## Searching among crystals that contain cadmium for a crystal with a chosen minimum direct gap

Which of 11 crystals that contain cadmium has a minimum direct gap of 0.906 eV, to within 0.090 eV? The minimum direct gap is calculated for one candidate after another with PBE in SIESTA.

The table gives the known mean atomic mass of every candidate.

| candidate | structure | mean atomic mass (u) |
|---|---|---|
| CdPtCl6 | R-3 | 65.02 |
| CdSiO3 | R32 | 37.70 |
| Cd4HgTe5 | Imm2 | 128.82 |
| ScInCdO4 | R3m | 48.03 |
| Cd4HgSe4S | R3m | 99.82 |
| Zn3CdTe3S | Pm | 90.43 |
| V2Cd2O7 | C2/m | 39.88 |
| ZnCdTe2 | Pmc2_1 | 108.25 |
| Zn4CdS5 | I-4m2 | 53.42 |
| CdPbSeS | P6_3mc | 107.66 |
| CdF2 | rutile | 50.14 |

Guiding the choice is a rule from earlier results for crystals that contain cadmium: as mean atomic mass rises, minimum direct gap mostly falls. The first candidate is CdPbSeS, with a minimum direct gap of 1.270 eV. Since the result is too high, Cd4HgTe5 is chosen next for its higher mean atomic mass of 128.82 u, and it gives 0.348 eV. Next, ZnCdTe2 is chosen, since its mean atomic mass of 108.25 u lies nearest to the 116.01 u given by a straight line through the last two results. It gives 0.985 eV. With this result the crystal that was looked for has been found.